# Crystals of two elements: a search by density

Among 11 crystals of two elements, which one has a density of 8.7 g/cm³, within 0.3 g/cm³? Calculations with vdW-DF-cx in SIESTA 5.4.2 check one candidate at a time. Each candidate's mean atomic mass is known in advance. It is given below.

```
candidate     structure  mean atomic mass (u)
Ge5Sn3               Pm                    90
Hf3N4             Fd-3m                    84
RuSe2              Pa-3                    86
K2S        antifluorite                    37
SiC         zinc blende                    20
BP                 Fmm2                    21
Ge3Sn              Imm2                    84
SnF4               C2/c                    39
BiTe               R-3m                   168
FeNi               R-3m                    57
CuBr        zinc blende                    72
```

The rule for crystals of two elements is simple. A higher mean atomic mass mostly comes with a higher density. So mean atomic mass guides the search.

The calculation for RuSe2 comes first. It gives a density of 7.9 g/cm³. Below the target. The next candidate, Ge5Sn3, has a higher mean atomic mass of 90 u. It gives 5.3 g/cm³. Ge5Sn3 went the wrong way, against the rule of thumb. The mean atomic mass alone does not decide the result. We continue. Since the value is too low, a candidate with a higher mean atomic mass is chosen next. This is BiTe, whose mean atomic mass is 168 u, and its result is 8.5 g/cm³. This crystal fits. The search stops here.